The density of Hf5SiN8 (I-4) was calculated with UPET 0.3.1 at the PET-MAD-S 1.6 level for several values of the pressure, until a value of 10.080 g/cm³ was reached within 0.030 g/cm³. The search is limited to the values 0, 2, 4 and 8 GPa, at which calculations can be performed.

The search was started at 2 GPa, where 9.707 g/cm³ was found.
The value obtained so far was too low. Since pressure raises the density, the search moved to 4 GPa, which gave 9.839 g/cm³.
A straight line through the last two runs reaches the target at about 7.7 GPa. The nearest available setting, 8 GPa, gave 10.091 g/cm³.
With this value, the target is reproduced within the tolerance, and the search was terminated.